This problem asks for the share of Se replaced by S that brings the lattice parameter b of Ga2Se5 (C2/m) to 3.5461 Å, within 0.0100 Å. Each run is an r2SCAN+D3(BJ) calculation in the unnamed plane-wave code. A run may be performed at each of the settings 0, 40, 60, 80 and 100 %, but at no other setting.

Starting at 60 %, the calculation gives 3.6250 Å.

The result lies above the target, and one run alone does not indicate the direction of change. A second run at 80 % gives 3.6170 Å.

The result moved toward the target without reaching it, so 100 %, further on, is tried next. The result is 3.5490 Å.

The target is thus met within the tolerance, and the search concludes after three runs.